**Pressure needed to reach a target Debye temperature for Ta2C (CdI2 type)**

For Ta2C (CdI2 type), runs with PBEsol in VASP search for the pressure that brings the Debye temperature to 443.76 K, within 1.00 K. Runs are possible only at 0, 3, 6 and 9 GPa.

The search begins at 0 GPa, with a result of 435.45 K. A first run at the outermost setting fell short, giving a value that was too low. Settings on the opposite side are all that remain. At 6 GPa, the result is 446.29 K.

The target lies between the results at 0 GPa and 6 GPa, so 3 GPa is next. It gives 440.99 K. Neither 3 GPa nor 6 GPa hits the target of 443.76 K within the tolerance, although the two neighbouring settings bracket it. With 446.29 K, 6 GPa comes closest. On a straight line between their results, the target falls at about 4.6 GPa.

Each run named in the text is listed here, earliest first.

| pressure (GPa) | elastic Debye temperature (K) |
|---|---|
| 0 | 435.45 |
| 6 | 446.29 |
| 3 | 440.99 |